The aim is to find which of 12 crystals that contain cadmium has a Young's modulus of 125.1 GPa within 3.0 GPa. Calculations with SevenNet-l3i5 in SevenNet treat the candidates one after the other. For each candidate, the formation energy is known from earlier calculations, as the following table shows.

```
candidate      structure  formation energy (eV/atom)
ZnCdHg4Te3Se3         Cm                       −0.29
CdPbF4            P4/mmm                       −2.32
Ca2ZnCdO4         P4/mmm                       −2.01
CdHg4S5             Imm2                       −0.24
Zn2Cd2Te3Se          R3m                       −0.51
CaCdS2O8            Amm2                       −1.78
Zn4CdCuO6             Cm                       −1.15
Sr5CdO6             Pmmm                       −2.44
MgCd2S3             P3m1                       −0.89
CdCu2SnTe4          Ama2                       −0.22
Mg2Cd2SeS3          P3m1                       −1.00
Zr4Ti4CdAg3         I4mm                       −0.10
```

The choice of candidates follows a trend seen in earlier results for crystals that contain cadmium. In these, a higher formation energy usually comes with a lower Young's modulus.

We start with ZnCdHg4Te3Se3 and obtain a Young's modulus of 32.0 GPa.

This is too low, so we turn to a crystal with a lower formation energy: Sr5CdO6, with a formation energy of −2.44 eV/atom, gives 123.4 GPa.

With this result inside the tolerance, the search identifies this crystal and concludes after two runs.